For CO2 (rutile), we look for the pressure at which the reflectance at 589 nm equals 3.99 % to within 0.20 %. Each run uses MVS in VASP. All crystals entered the calculations in structures previously relaxed with HSE06+D3. The available runs cover 0, 2, 4 and 8 GPa and no other settings.

The search begins at 0 GPa, which gives 3.56 %. Run one was made at the edge of the available settings. Its value was too low, which leaves settings on one side only. Setting 4 GPa comes next and gives 5.07 %. Drawing a straight line through the last two points gives about 1.1 GPa. The nearest setting we can use, 2 GPa, yields 4.50 %. Between the neighbouring settings 0 GPa and 2 GPa, the result passes 3.99 %, but neither setting lands within the tolerance. The best available is 0 GPa, which gives 3.56 %. Interpolating linearly between the two results gives an estimate of about 0.9 GPa.

The table below lists all runs described above, in the order in which they were made.

| pressure (GPa) | reflectance at 589 nm (%) |
|---|---|
| 0 | 3.56 |
| 4 | 5.07 |
| 2 | 4.50 |